Using PBE in Quantum ESPRESSO, I searched for the thickness of a film with (010) faces that gives ZnCd3Te2Se2 (Cm) a minimum direct gap of 1.404 eV, within 0.030 eV. Runs were possible only at 4.4, 6.6, 8.9 and 11.1 Å, so the answer is limited to these settings.

The run at 4.4 Å comes first and gives 1.988 eV. At the extreme setting used first, the computed value is too high. The remaining settings lie on a single side, and 8.9 Å is taken next. It gives 1.407 eV. It meets the target of 1.404 eV within the tolerance, so I made no further runs.